The task is to find, among 10 crystals of space group Imm2, one with a bulk modulus of 66.26 GPa ± 4.00 GPa. Candidates are calculated one after another with r2SCAN in the unnamed plane-wave code.

Earlier calculations give the volume per atom for every candidate, as the following table shows.

\begin{tabular}{lr}
\hline
candidate & volume per atom (Å³) \\
\hline
TaVN2 & 9.726 \\
AlGaBSb3 & 25.263 \\
Al3As2P & 22.070 \\
NaLi2Lu3Rh3Sb3 & 17.922 \\
TiAu7Pt & 17.166 \\
AlInBSb3 & 27.176 \\
Al2InSb3 & 31.209 \\
ZrAu7Pt & 17.713 \\
Ag7AuSn & 17.955 \\
HfAu7Pt & 17.607 \\
\hline
\end{tabular}

Earlier results for crystals of space group Imm2 show that those with a larger volume per atom mostly have a lower bulk modulus. This guides the choice of the next candidate. The first candidate is TiAu7Pt, with a bulk modulus of 131.53 GPa. The value is too high, so the search turns to a larger volume per atom: Al3As2P, at 22.070 Å³, gives 80.58 GPa. The straight line through the two latest results reaches the target at a volume per atom near 23.448 Å³, so AlGaBSb3, at 25.263 Å³ the nearest remaining choice, is calculated next. It gives 64.97 GPa. This value satisfies the tolerance, and the search among the crystals stops with this one.